We seek the pressure at which LaScO3 (R-3c) attains a volume per atom of 12.997 Å³ to within 0.020 Å³, determining it through SCAN calculations in VASP. Calculations are available only at 0, 2, 4 and 6 GPa, so the answer has to be drawn from these settings.

The search begins at 0 GPa, where the result is 13.288 Å³. The result so far was too high, and since pressure lowers the volume per atom, the next run used 2 GPa, which gave 13.132 Å³. Drawing a straight line through the last two points suggests roughly 3.7 GPa, so the run is made at the nearest setting, 4 GPa, which yields 12.985 Å³. This lies within the tolerance, and the search ended there.